The search is for one of 10 crystals of space group Amm2 with a longitudinal speed of sound of 5.48 km/s, give or take 0.20 km/s. Each candidate is calculated in turn with r2SCAN in VASP. From previous calculations, the candidates have these values of volume per atom:

| candidate | volume per atom (Å³) |
|---|---|
| Al4As3P | 22.2 |
| Si5Sn3 | 25.1 |
| In4As3P | 27.8 |
| Si7Ge | 20.4 |
| In4SbP3 | 28.0 |
| AlB3P4 | 13.9 |
| Ga4As3P | 22.1 |
| Si7C | 17.4 |
| Si3Ge5 | 22.9 |
| ZrPN3 | 14.5 |

For crystals of space group Amm2, earlier results show that volume per atom and longitudinal speed of sound tend to move in opposite directions: a larger volume per atom mostly means a lower longitudinal speed of sound. We use this to pick the next candidate. The first candidate is Si7C, with a longitudinal speed of sound of 9.14 km/s. That is too high, so the next pick has a larger volume per atom: Si5Sn3, at 25.1 Å³. It gives 5.56 km/s. So this is the crystal we set out to find, and it took two runs to get there.